Calculations with WC in GPAW are made for one candidate at a time, to find which of 9 crystals of space group I-4 has a band gap of 5.8 eV within 0.2 eV. Values of the volume per atom, obtained in earlier calculations, are given for each candidate in the following table.

| candidate | volume per atom (Å³) |
|---|---|
| AlGa4As5 | 23.0 |
| TlCu2BSe4 | 20.7 |
| BAsO4 | 11.6 |
| CaIn2Te4 | 34.5 |
| In2CdTe4 | 34.2 |
| AlCu2BSe4 | 19.0 |
| AlPO4 | 15.8 |
| GaCu2BSe4 | 19.1 |
| InCu2BSe4 | 20.2 |

For crystals of space group I-4, a larger volume per atom has mostly been found together with a smaller band gap. The next candidate is chosen on this basis. A band gap of 0.8 eV is obtained for the first candidate, In2CdTe4. This is too low, so a crystal with a smaller volume per atom is taken next: AlPO4, with 15.8 Å³. It gives 5.8 eV. This crystal is therefore the one sought, and the search is ended.